Using PBEsol in SIESTA 5.4.2, we calculate the surface energy of 12 films that contain gallium in sequence until one reaches 0.333 J/m² within 0.040 J/m². The candidates and their mean nearest-neighbour distance, as obtained in earlier calculations, are:

| candidate | crystal structure | film | mean nearest-neighbour distance (Å) |
|---|---|---|---|
| HfGaNi2As(100) | I4mm | 3.8 Å | 2.314 |
| GaAs(10-10) | wurtzite | 6.9 Å | 2.429 |
| GaAgSe2(110) | I-42d | 4.2 Å | 2.423 |
| Ga2O3(100) | C2/m | 6.0 Å | 1.878 |
| GaInBiAs(11-20) | P3m1 | 8.7 Å | 2.580 |
| GaInP2(11-20) | P3m1 | 6.0 Å | 2.402 |
| LiGaO2(001) | I4_1/amd | 8.5 Å | 1.985 |
| Ga2InSbAs2(11-20) | P3m1 | 6.4 Å | 2.548 |
| GaInSbAs(11-20) | R3m | 6.6 Å | 2.593 |
| GaInBiSb(11-20) | R3m | 4.5 Å | 2.719 |
| GaCuTe2(11-20) | R-3m | 8.1 Å | 2.670 |
| GaInSb2(11-20) | P3m1 | 6.7 Å | 2.707 |

Prior data on films that contain gallium link a larger mean nearest-neighbour distance with a lower surface energy in most cases. This relation directs the search. For LiGaO2(001), the first candidate, the surface energy comes out as 1.285 J/m². Too high: the next candidate needs a larger mean nearest-neighbour distance. GaInSbAs(11-20), at 2.593 Å, yields 0.480 J/m². A straight line through the last two results puts the target at a mean nearest-neighbour distance of about 2.704 Å. Of the remaining candidates, GaInSb2(11-20) comes nearest (2.707 Å) and gives 0.449 J/m². The result exceeds the target. We turn to GaInBiSb(11-20), whose mean nearest-neighbour distance is larger at 2.719 Å, and obtain 0.351 J/m². This is the crystal sought, and the search ends after four runs.